Calculations with PBE in Quantum ESPRESSO are used to find the strain along [100] under uniaxial stress at which the band gap of Ta2NbSbO10 (Pm) equals 1.110 eV to within 0.010 eV. The available settings are limited to -1, 0, +1 and +2 %, and no runs are possible in between.

Starting at 0 %, the result is 1.207 eV. The value exceeds the target. To establish which way to go, a run at +2 % follows. It gives 1.011 eV. A straight line through the two latest points meets the target near +1.0 %, so +1 % is chosen. Result: 1.114 eV. This agrees with the target within tolerance, which ends the search.